Finding the pressure that gives KNaAl2Ge2 (P4mm) its wanted volume per atom

We ask at which pressure the volume per atom of KNaAl2Ge2 (P4mm) reaches 19.742 Å³, within 0.200 Å³, and answer this with calculations using PBEsol in VASP. Only the settings 0, 2, 4, 6 and 8 GPa enter the calculations, so the answer must come from among them.

The search starts at 2 GPa, where the result is 21.994 Å³. The value so far is too high. Since pressure lowers the volume per atom, the search moves to 6 GPa, which gives 20.325 Å³. Drawing a straight line through the two latest results puts the target near 7.4 GPa. At 8 GPa, the closest setting on offer, the result is 19.711 Å³. This is within the tolerance of the target value, so the search ends.